Crystals that contain tungsten selected by their transverse speed of sound

The aim is to find, among 12 crystals that contain tungsten, a crystal with a transverse speed of sound of 3.007 km/s, allowing 0.060 km/s. Calculations with PET-MAD-S 1.6 in UPET 0.3.1 are done for one candidate after another.

The volume per atom of every candidate is already known from earlier calculations and is collected below.

| candidate | structure | volume per atom (Å³) |
|---|---|---|
| NbW3 | P4/mmm | 16.430 |
| W2S3O3 | C2/m | 20.773 |
| V3W2C5 | I-4m2 | 12.009 |
| Ba2ZnWS6 | Fm-3m | 22.668 |
| WMoS2O2 | Cmmm | 14.417 |
| W2MoC3 | R32 | 10.481 |
| WMoS3O | Amm2 | 16.209 |
| VWSi2C4 | P3m1 | 11.170 |
| TaWMo2 | Heusler | 16.287 |
| ScHfVW2Mo | Cm | 17.744 |
| W3Si5Ge | Cm | 13.616 |
| WMo6 | C2/m | 15.853 |

Among crystals that contain tungsten, a larger volume per atom has mostly gone together with a lower transverse speed of sound in earlier results, and the search makes use of this.

A first calculation on TaWMo2 yields 2.614 km/s.

As the value is too low, the next candidate should have a smaller volume per atom. For WMoS2O2, with 14.417 Å³, the calculation gives 3.630 km/s.

The last two results, joined by a straight line, point to a volume per atom of about 15.564 Å³. We take WMo6, whose volume per atom of 15.853 Å³ is closest, and obtain 2.998 km/s.

The search thus ends with this crystal, which matches the target of 3.007 km/s within the tolerance. In total it took three runs.